### Selection of a crystal by band gap on the k-point mesh from crystals that contain barium

The search concerns 13 crystals that contain barium, of which one with a band gap on the k-point mesh of 0.93 eV (within 0.10 eV) is wanted. Each band gap on the k-point mesh is calculated separately with PBE+U in VASP 6.6.1. Zero stands for any gap under 0.1 eV. Each candidate is listed below with its mean atomic mass, known in advance.

```
candidate              mean atomic mass (u)
BaScVO4 (Cmcm)                        42.46
Ba2Pr2Co4O11 (I4/mmm)                 50.96
Ba2MnReO6 (Fm-3m)                     61.18
BaInCoO4 (P2_12_12_1)                 53.58
Ba3CrRu2O9 (P6_3/mmc)                 54.01
Ba2EuCd3O6 (P6_322)                   71.65
Ba3MnNiO6 (C2/c)                      56.51
BaEuHg2S4 (Pmc2_1)                   102.34
BaMnF5 (P2_12_12_1)                   41.04
KBa2V2O7 (I4mm)                       43.97
BaScCoF7 (C2/c)                       37.42
Ba3Co2Ge4O14 (C2)                     45.41
BaSr2V2O8 (R-3m)                      41.73
```

Among crystals that contain barium, a smaller band gap on the k-point mesh is mostly seen where the mean atomic mass is higher, according to earlier results. This guides the selection. BaSr2V2O8 is calculated first and yields 3.76 eV. This is too high, so a crystal with a higher mean atomic mass is taken next: Ba2EuCd3O6, with 71.65 u. It gives 0.00 eV. With a straight line through the last two results, the target is placed at a mean atomic mass of about 64.25 u. Of the candidates left, Ba2MnReO6 is nearest, at 61.18 u, and the result is 0.00 eV. This is too low, so a crystal with a lower mean atomic mass is taken next: Ba2Pr2Co4O11, with 50.96 u. It gives 0.38 eV. The value lies below the target. The next candidate, BaScVO4, has a lower mean atomic mass (42.46 u) and yields 0.91 eV. This crystal is therefore the one sought, and the search is ended.